Calculations with PBE+D3(BJ) in GPAW 26.7.0 are used to find the biaxial strain in the (010) plane at which WMoSe3S (Pmn2_1) has an in-plane stress of −1.23 GPa, within 0.20 GPa. Runs are restricted to -1, -0.5, +0.5 and +1 %.

The initial calculation is performed at −1 % and yields −2.51 GPa. The value obtained so far is too low. Since more stretching needs more tensile stress, −0.5 % was run next, and −1.23 GPa was obtained. With this, −1.23 GPa is reached within the tolerance, and no further setting is tried.